## Which of the crystals that contain aluminium has the shear modulus we are after

To find which of 11 crystals that contain aluminium reaches a shear modulus of 154.6 GPa (within 6.0 GPa), I calculated candidates one after the other using PBE in the unnamed code. Earlier calculations already give the formation energy of every candidate, listed below.

| candidate | structure | formation energy (eV/atom) |
|---|---|---|
| AlGa2SbAs2 | P3m1 | −0.267 |
| Al3Ga3Ni2Pt2 | Pm | −0.640 |
| Ti2AlN3 | C2/m | −1.441 |
| Al2O3 | R-3 | −2.918 |
| Al3GaSe6 | R3 | −0.683 |
| Al4SbAsP2 | Pm | −0.421 |
| Ti6AlN7 | C2/m | −1.601 |
| Al2Ga2Sb3As | R3m | −0.194 |
| Sc3Al2N5 | C2/m | −1.503 |
| Al2Ga2SbAs2P | P2 | −0.343 |
| Sc4AlN5 | I4/mmm | −1.685 |

For crystals that contain aluminium, previous results suggest that the formation energy and the shear modulus mostly move in opposite directions. Candidates with a higher formation energy should therefore have a lower shear modulus, and I chose on that basis.

Starting with Al2Ga2Sb3As, I got a shear modulus of 28.2 GPa. The value was below the target. Going to a lower formation energy meant Sc4AlN5, at −1.685 eV/atom, which gave 155.3 GPa. That matches the target of 154.6 GPa, so the search among the crystals ended here after two runs.